Looking through crystals of space group P4/mmm for a given band gap

Which of these 11 crystals of space group P4/mmm has a band gap of 1.4 eV, within 0.1 eV? I answered this with HSEsol calculations in the unnamed code, one candidate after another. Before these calculations I relaxed the structures with r2SCAN. Below are the candidates with their known mean atomic mass.

| candidate | mean atomic mass (u) |
|---|---|
| CaHfAl2O6 | 36.85 |
| InNiAu2 | 141.86 |
| SrHfAl2O6 | 41.61 |
| Ba2HfPbO6 | 75.63 |
| BaHfAl2O6 | 46.58 |
| HfTiPd6 | 108.11 |
| ScAl2GaN4 | 28.08 |
| MgHfAl2O6 | 35.28 |
| TaRu3Si2 | 90.05 |
| Ba2ZrRuO6 | 56.29 |
| Al4CuIr5 | 113.26 |

For crystals of space group P4/mmm, earlier results suggest that the band gap is mostly smaller when the mean atomic mass is higher. I pick the next candidate with this in mind.

For SrHfAl2O6, the first candidate, I get 3.5 eV. The result is too high. Next is TaRu3Si2, whose mean atomic mass is higher at 90.05 u, and it gives 0.0 eV. Going by a straight line through the last two results, the target lies near a mean atomic mass of 70.67 u. The closest remaining candidate is Ba2HfPbO6, at 75.63 u, which gives 1.4 eV. That matches the target of 1.4 eV, so the search ends here after three runs.